Using r2SCAN in the unnamed code, we calculate the volume per atom of 8 crystals that contain iron one by one until one reaches 12.26 Å³, within 0.10 Å³.

Before the search begins, the mean atomic mass is already available for every candidate, as shown below.

```json
[
  {"candidate": "LaFeO3", "structure": "R-3c", "mean atomic mass (u)": 48.6},
  {"candidate": "FeCo", "structure": "CsCl type", "mean atomic mass (u)": 57.4},
  {"candidate": "FeNi3", "structure": "Cu3Au type", "mean atomic mass (u)": 58.0},
  {"candidate": "FeMo", "structure": "CsCl type", "mean atomic mass (u)": 75.9},
  {"candidate": "FePt3", "structure": "P4/mmm", "mean atomic mass (u)": 160.3},
  {"candidate": "ZrFe2PbO6", "structure": "R32", "mean atomic mass (u)": 50.6},
  {"candidate": "FeMo", "structure": "P4/nmm", "mean atomic mass (u)": 75.9},
  {"candidate": "FePd3", "structure": "P4/mmm", "mean atomic mass (u)": 93.8}
]
```

To choose among the candidates, we use what earlier results for crystals that contain iron show: a higher mean atomic mass mostly comes with a larger volume per atom. The first calculation, for FeMo (CsCl type), gives a volume per atom of 13.74 Å³. That is too high, so the next candidate has a lower mean atomic mass: LaFeO3, with 48.6 u. It gives 12.22 Å³. This crystal meets the target of 12.26 Å³, and the search stops after two runs.